Target: a density of 3.314 g/cm³ for CaBr2 (Pnnm), within 0.030 g/cm³, reached by adjusting the share of Br replaced by I. Method: PET-OMat-S, in UPET. Within this protocol, a run can be made at each of 0, 12.5, 62.5, 75 and 100 %, and at no setting outside this list.

A first calculation at 100 % returns 3.795 g/cm³.

The value obtained at the extreme setting used first is too high. This leaves only the settings on one side to be examined, beginning with 62.5 %, for which the calculation gives 3.601 g/cm³.

A straight line through the last two runs reaches the target at about 7 %. The nearest available setting is 12.5 %, which gives 3.303 g/cm³.

That is within the tolerance, and no further run is needed.